At which strain along [001] under uniaxial stress does the mean nearest-neighbour distance of AlGaO3 (Cm) come to 1.8368 Å? The tolerance is 0.0007 Å. Runs are done with MACE-MPA-0 in MACE. The available settings are -1.5, 0, +1.5 and +3 %. No others can be run.

The first run is at 0 %. It gives 1.8412 Å. Stretching a crystal usually moves its atoms apart. The value so far is too high. So -1.5 % is tried next. It gives 1.8365 Å. This is within the tolerance. The search ends here.